**Matching a target maximum zone-centre phonon frequency without LO shift within crystals of space group Amm2**

Search among 13 crystals of space group Amm2 for a maximum zone-centre phonon frequency without LO shift of 1136.54 cm⁻¹ within 40.00 cm⁻¹, calculating one candidate at a time with PBE in CP2K.

Earlier calculations give the volume per atom of each candidate:

\begin{tabular}{lr}
\hline
candidate & volume per atom (Å³) \\
\hline
Al4BiP3 & 23.5 \\
Ga4Bi3As & 31.2 \\
Al4AsP3 & 21.6 \\
Al3InSb4 & 31.8 \\
Al4As3P & 23.0 \\
BaSrZr2O6 & 15.0 \\
SiGe7 & 23.5 \\
Ge7Pb & 26.4 \\
Si2Sn3C3 & 18.8 \\
Ca2InAg & 29.2 \\
Si2Pb3C3 & 21.1 \\
Al4SbP3 & 23.0 \\
Ge7Sn & 25.6 \\
\hline
\end{tabular}

The choice is guided by earlier results for crystals of space group Amm2: where the volume per atom is larger, the maximum zone-centre phonon frequency without LO shift is mostly lower.

Beginning with Ge7Sn, the result is 263.45 cm⁻¹. The result is too low, so Si2Sn3C3 follows, its volume per atom smaller at 18.8 Å³. Result 1128.66 cm⁻¹. This is the crystal sought, found after two runs.